The aim of this part of the work was to locate the biaxial strain in the (001) plane for which the volume per atom of Si4Sn (I-4m2) equals 23.329 Å³ within a tolerance of 0.050 Å³. The calculations were carried out with PBEsol in CP2K 2026.2. Since runs are possible only at -2, -1, 0, +1 and +2 %, the answer is restricted to these values.

We began at 0 %, where the calculation yields 23.029 Å³. It is known that stretching a crystal usually gives it more volume. As the current result was too low, this pointed to +2 % as the next setting, and the run there gave 23.555 Å³.

The straight line defined by the last two results crosses the target at approximately +1.1 %, so the next run was made at +1 %, the nearest available setting. It yields 23.297 Å³. The result is thus within the tolerance, and the search concluded after three runs in total.

The table below lists all of the runs described above in the order in which they were performed.

<table>
<tr><th>strain (%)</th><th>volume per atom (Å³)</th></tr>
<tr><td>0</td><td>23.029</td></tr>
<tr><td>2</td><td>23.555</td></tr>
<tr><td>1</td><td>23.297</td></tr>
</table>